# Crystals of space group R3 screened for minimum direct gap

Among 15 crystals of space group R3, I searched for one with a minimum direct gap of 2.64 eV, within 0.10 eV. The calculations used WC in Quantum ESPRESSO, one candidate per run. The crystal structures had been relaxed beforehand with PBEsol, a different method from the one used here. This table lists the known mean atomic mass of every candidate.

<table>
<tr><th>candidate</th><th>mean atomic mass (u)</th></tr>
<tr><td>Mg2GeSnO6</td><td>33.6</td></tr>
<tr><td>ScGa2InO6</td><td>39.5</td></tr>
<tr><td>NaLiBi2O6</td><td>54.4</td></tr>
<tr><td>YGa2InO6</td><td>43.9</td></tr>
<tr><td>Y3AlO6</td><td>39.0</td></tr>
<tr><td>Al3InO6</td><td>29.2</td></tr>
<tr><td>ScAl2InS6</td><td>40.6</td></tr>
<tr><td>Li2NbAsO6</td><td>27.8</td></tr>
<tr><td>Li2NbBiO6</td><td>41.2</td></tr>
<tr><td>Y2ScInO6</td><td>43.4</td></tr>
<tr><td>ScAl2InO6</td><td>31.0</td></tr>
<tr><td>ZnCdSn2O6</td><td>51.1</td></tr>
<tr><td>NaLiNb2O6</td><td>31.2</td></tr>
<tr><td>Li2TaVSe6</td><td>72.0</td></tr>
<tr><td>LuAlGa2O6</td><td>43.7</td></tr>
</table>

Among crystals of space group R3, a higher mean atomic mass mostly goes with a smaller minimum direct gap. That is what earlier results show. It guided my choice here.

I started with ZnCdSn2O6, which gives 1.24 eV. That is too low. So the next candidate has a lower mean atomic mass: Y3AlO6, at 39.0 u. It gives 4.66 eV. A straight line through the last two points suggests a mean atomic mass of about 46.1 u. So I took YGa2InO6, at 43.9 u, the closest remaining match. That gives 2.63 eV. That matches the target of 2.64 eV. The search ends with this crystal, after three runs.